## Searching films with (100) faces for a given ionisation energy

This section looks for one among 12 films with (100) faces with an ionisation energy of 8.7 eV, within 0.1 eV. Candidates are calculated one at a time with PBEsol in VASP 6.6.1.

Earlier calculations give the mean nearest-neighbour distance for every candidate. They are listed below.

| candidate | crystal structure | film | mean nearest-neighbour distance (Å) |
|---|---|---|---|
| ZrTiO4(100) | C2/m | 6.1 Å | 1.895 |
| ZrHfO4(100) | P2_1 | 10.1 Å | 2.051 |
| Pb3TeSeS(100) | I4mm | 4.4 Å | 2.853 |
| TiAg4S4(100) | I-42m | 11.8 Å | 2.357 |
| CdO(100) | P4_2/mnm | 12.2 Å | 2.131 |
| Zr4As4C(100) | I4/mmm | 4.6 Å | 2.416 |
| AlInAsP(100) | Pmn2_1 | 4.1 Å | 2.386 |
| Al2Ga2P3Cl3(100) | C2 | 10.2 Å | 2.345 |
| GaIn4As4P(100) | I-4m2 | 6.3 Å | 2.557 |
| Bi2Se2O(100) | P4/nmm | 4.0 Å | 2.450 |
| CaLi2GeO4(100) | I-42m | 12.8 Å | 1.875 |
| SiO2(100) | rutile | 8.4 Å | 1.737 |

Earlier results for films with (100) faces show that those with a larger mean nearest-neighbour distance mostly have a lower ionisation energy. This guides the choice.

1. First, ZrHfO4(100) is calculated. The result is 7.1 eV.
2. This falls short of the target. The next crystal, SiO2(100), has a smaller mean nearest-neighbour distance of 1.737 Å. Its result is 8.7 eV.

This crystal is the one sought. The search took two runs.